We want to find the share of Al replaced by Ir at which Al (I4/mmm) has a lattice parameter a of 2.8180 Å, to within 0.0020 Å. The calculations use PET-MAD-S 1.6 in UPET. Calculations can be done at 0, 1.56, 3.12 and 6.25 % and at no other settings.

We start at 3.12 % and get 2.8056 Å. Too low so far. A second run at 6.25 %, to learn the direction, gives 2.7902 Å. A linear estimate from the last two points puts the target near 0.6 %, so we run at 0 %, the closest setting, and get 2.8275 Å. From a linear estimate, the target should lie near 1.6 %. The closest setting available is 1.56 %, giving 2.8185 Å. This lands close enough to 2.8180 Å, and we stop.